The aim was to find, among 9 crystals of space group P6/mmm, one whose volume per atom is 8.846 Å³ to within 0.300 Å³, calculating candidates one after another with optB86b-vdW in VASP 6.6.1.

The table gives the known mean atomic mass of every candidate.

| candidate | mean atomic mass (u) |
|---|---|
| MoB2 | 39.2 |
| LaIr3Pb2 | 188.3 |
| CaPt6B2 | 136.9 |
| SrGa2Pt3 | 135.4 |
| LaIr3Ge2 | 143.5 |
| LaRu3Si2 | 83.0 |
| SrPt6B2 | 142.2 |
| SrGa2Au3 | 136.3 |
| LaNi5 | 72.1 |

For crystals of space group P6/mmm, earlier results show a larger volume per atom mostly where the mean atomic mass is higher, so this trend guides the search. Starting with SrGa2Pt3, we obtain 18.453 Å³. The value is above the target, and the next candidate therefore has a lower mean atomic mass. For MoB2, with 39.2 u, the result is 8.773 Å³. That is close enough to the target, 8.846 Å³, and the search ends with this crystal after two runs.